At which pressure does the density of SiGe (P-6m2) come to 3.86 g/cm³? We accept results within 0.01 g/cm³. The calculations use SevenNet-0 in SevenNet. The runs are limited to 0, 0.5, 1, 1.5 and 2 GPa.

We begin with a run at 0 GPa. It gives 3.81 g/cm³. The result was too low, so the setting had to change. From physics, pressure raises the density. This points to 1 GPa, which gave 3.86 g/cm³. This is within the tolerance of the target, so the search ends.